This search looks for the strain along [001] under uniaxial stress at which the volume per atom of SiSn3O8 (Cmmm) equals 11.39 Å³, with a tolerance of 0.01 Å³. The calculations are done with SevenNet-0 in SevenNet. Calculations are available only at 0, +1, +2 and +3 %.

Run one is made at +2 % and gives 11.42 Å³. The current result is too high, and stretching a crystal usually gives it more volume. This points to 0 % as the next setting. The run there gives 11.35 Å³. A linear estimate from the last two results puts the target near +1.1 %. The closest setting available, +1 %, gives 11.39 Å³. The search ends here, after three runs. The result is within the tolerance.

For reference, the runs are tabulated below in the sequence in which they were carried out.

| strain (%) | volume per atom (Å³) |
|---|---|
| 2 | 11.42 |
| 0 | 11.35 |
| 1 | 11.39 |